**Ti2VCN2 (C2/m): finding the biaxial strain in the (100) plane that gives the wanted volume per atom**

The task: find the biaxial strain in the (100) plane at which Ti2VCN2 (C2/m) has a volume per atom of 8.871 Å³, within 0.009 Å³. We use LDA in SIESTA for each run. Pick from -1.5, -1, -0.5 and 0 %. Those are the only settings we can run.

First run: at 0 %, we get 9.049 Å³. The last value was too high. Since stretching a crystal usually gives it more volume, the right move is toward −1 %. The result there is 8.929 Å³.

Draw a straight line through the last two results. It hits the target near −1.48 %. We run at −1.5 %, the closest setting we have, and get 8.870 Å³. That falls within the tolerance. We are done after three runs.